The question is which strain along [11-20] under uniaxial stress gives AlPO4 (P3_121) a volume per atom of 14.175 Å³, allowing 0.030 Å³. It is settled by CHGNet 0.3.0 calculations in the chgnet package. Calculations are available only at the following settings: -1.5, 0, +1.5 and +3 %.

At 0 %, the starting point, the result is 13.946 Å³. So far the result is too low, and stretching a crystal usually gives it more volume. The search therefore moves to +3 %, which gives 14.332 Å³. Drawing a straight line through the two latest results puts the target near +1.8 %. At +1.5 %, the nearest setting, the result is 14.155 Å³. Here the result is close enough to 14.175 Å³ to fall within the tolerance, which ends the search.